This entry records a search among 11 crystals that contain phosphorus for one with a Young's modulus of 195 GPa, to within 7 GPa. Candidates are calculated one after another using HSE06 in the unnamed plane-wave code.

The table below lists the volume per atom of the candidates, taken from previous calculations.

| candidate | volume per atom (Å³) |
|---|---|
| Zn3SiGe2P6 (C2) | 19.72 |
| GaNi5P (P4/mmm) | 11.23 |
| Na3P (ReO3 type) | 41.09 |
| Ga2CuPSe2 (I-4m2) | 21.55 |
| Al2B4Sb2As3P (Cm) | 17.74 |
| CrMoP2 (P-6m2) | 13.00 |
| Ga2CuPSeS (C222_1) | 20.47 |
| Al5InP6 (C222) | 21.28 |
| AlB2SbP2 (P3m1) | 16.66 |
| Al3CuP2Te2 (P-4m2) | 23.80 |
| Sr2NiCuP2 (P-6m2) | 20.33 |

For crystals that contain phosphorus, previous results indicate that the Young's modulus is mostly lower when the volume per atom is larger. This is used to order the candidates.

The search began with CrMoP2. Its Young's modulus came out as 411 GPa. As the value is too high, the search moved to a larger volume per atom, choosing Al3CuP2Te2 (23.80 Å³). The calculation gave 90 GPa. Drawing a straight line through the previous two results pointed to a volume per atom of about 20.27 Å³. Among those left, Sr2NiCuP2 (20.33 Å³) was closest. Its result was 108 GPa. The result falls short of the target. The next candidate is therefore Al2B4Sb2As3P, whose volume per atom is smaller at 17.74 Å³. Its result was 184 GPa. The straight line through the two latest results met the target at a volume per atom of about 17.37 Å³, and AlB2SbP2, at 16.66 Å³, was the nearest candidate left. It gave 199 GPa. The target is reached with AlB2SbP2, at 199 GPa, after five runs.